Among 13 crystals that contain tungsten, one with a bulk modulus of 173.7 GPa, within 10.0 GPa, is sought. Calculations use rev-vdW-DF2 in CP2K, for one candidate at a time. The table below gives the volume per atom of every candidate. These values come from earlier calculations.

<table>
<tr><th>candidate</th><th>structure</th><th>volume per atom (Å³)</th></tr>
<tr><td>WO3</td><td>P4/nmm</td><td>13.9</td></tr>
<tr><td>WTe2</td><td>P6_3/mmc</td><td>26.6</td></tr>
<tr><td>WN</td><td>wurtzite</td><td>11.7</td></tr>
<tr><td>WMo3S8</td><td>Cmcm</td><td>17.9</td></tr>
<tr><td>WSnS4</td><td>P2/m</td><td>21.4</td></tr>
<tr><td>WO2</td><td>fluorite</td><td>9.8</td></tr>
<tr><td>WC</td><td>wurtzite</td><td>12.5</td></tr>
<tr><td>WSe2</td><td>CdI2 type</td><td>21.0</td></tr>
<tr><td>PtWTe4</td><td>P2/m</td><td>27.4</td></tr>
<tr><td>TaWSe2S2</td><td>P-6m2</td><td>20.1</td></tr>
<tr><td>WMoTe4</td><td>P-6m2</td><td>26.5</td></tr>
<tr><td>WSeS</td><td>P-3m1</td><td>19.5</td></tr>
<tr><td>TaW</td><td>CsCl type</td><td>16.8</td></tr>
</table>

Earlier work on crystals that contain tungsten shows a trend. A larger volume per atom mostly comes with a lower bulk modulus. The next candidate is chosen with this in mind. WMo3S8 is calculated first. It gives 63.5 GPa. The result is too low. We turn to a smaller volume per atom and choose WC (12.5 Å³). It yields 272.7 GPa. A straight line through the last two results puts the target at a volume per atom of about 15.1 Å³. Of the crystals left, WO3 comes nearest, with 13.9 Å³. It gives 174.0 GPa. This is the crystal that was looked for. The search took three runs.